## Search over share of Se replaced by S for a target band gap of MgZnCd4Se6 (Pm)

At which share of Se replaced by S does MgZnCd4Se6 (Pm) reach a band gap of 1.54 eV, within 0.06 eV? This is determined by calculations with BLYP in SIESTA 5.4.2. Input structures: relaxed with LDA. Runs exist for 0, 16.7, 50, 83.3 and 100 % only. Other settings are not covered.

The search starts at 83.3 %, which gives 1.65 eV. Since the result exceeds the target and one run cannot show the trend, 16.7 % is tried next. Result: 1.15 eV. Between 16.7 % and 83.3 % lies the target. The intermediate setting 50 % gives 1.35 eV. No setting reaches the target. 50 % and 83.3 % are neighbouring settings whose results bracket 1.54 eV, but neither lies within the tolerance. The closest is 83.3 %, with 1.65 eV. Linear interpolation between the two results reaches 1.54 eV at about 71 %.